# Adjusting the pressure to reach a set lattice parameter c in Si5SnPbC5 (P3m1)

At which pressure does the lattice parameter c of Si5SnPbC5 (P3m1) come to 19.3772 Å, within 0.0400 Å? This was determined from rev-vdW-DF2 calculations performed in VASP. Runs are available at 0, 1, 2 and 4 GPa and at no other settings.

The search started at 0 GPa, where the value obtained was 19.4571 Å. It is known that pressure usually shortens the lattice parameters. With the current value too high, the search moved to 2 GPa, where the result was 19.0917 Å. As the target lies between the values at 0 GPa and 2 GPa, a calculation at 1 GPa followed. This gave 19.2767 Å. Although the target of 19.3772 Å is bracketed by the results for 0 GPa and 1 GPa, two neighbouring settings, neither lies within the tolerance, so the search stops without a match. The closest result is 19.4571 Å, obtained with 0 GPa. Interpolating linearly, the target would be reached at roughly 0.4 GPa.